Search over 14 crystals with the wurtzite structure. Target band gap: 4.119 eV within 0.200 eV. Each candidate is a separate PW91 calculation in FLEUR. Structures come from an earlier relaxation with PBEsol.

The mean atomic mass is already known for every candidate:

| candidate | mean atomic mass (u) |
|---|---|
| CdSe | 95.69 |
| MgSe | 51.64 |
| AlN | 20.49 |
| AlAs | 50.95 |
| SiGe | 50.36 |
| CuI | 95.22 |
| BeO | 12.51 |
| GaP | 50.35 |
| InAs | 94.87 |
| InSb | 118.29 |
| SiC | 20.05 |
| CuCl | 49.50 |
| CdS | 72.23 |
| SnC | 65.36 |

Earlier results for crystals with the wurtzite structure show a trend. Those with a higher mean atomic mass mostly have a smaller band gap. This guides the choice of the next candidate. Candidate 1 is CuI. The calculated band gap is 1.313 eV. The result is below the target. MgSe has a lower mean atomic mass (51.64 u) and is tried next. It gives 2.649 eV. That is too low. Next comes a crystal with a lower mean atomic mass: AlN, at 20.49 u. It gives 4.211 eV. This is the crystal the search was for. The search ends.